Calculations with PBE in GPAW were used to find the biaxial strain in the (010) plane at which SrGa2In2 (Imm2) has a volume per atom of 25.645 Å³, within 0.050 Å³. Calculations are available only at -2.4, -1.6, -0.8 and 0 %.

The first run, at 0 %, gave 25.995 Å³. So far the result is too high. It is known that stretching a crystal usually gives it more volume. The search therefore moves to -0.8 %. There the value is 25.779 Å³. From the last two runs, a linear estimate puts the target at about -1.30 %. The run at the nearest setting, -1.6 %, yielded 25.523 Å³. The search ends without a suitable setting. The neighbouring settings -1.6 % and -0.8 % bracket the target of 25.645 Å³. Both results lie outside the tolerance. The nearer result is 25.523 Å³, obtained at -1.6 %. Linear interpolation places the target at about -1.22 %.

The table that follows reports each run in the order of calculation.

| strain (%) | volume per atom (Å³) |
|---|---|
| 0 | 25.995 |
| -0.8 | 25.779 |
| -1.6 | 25.523 |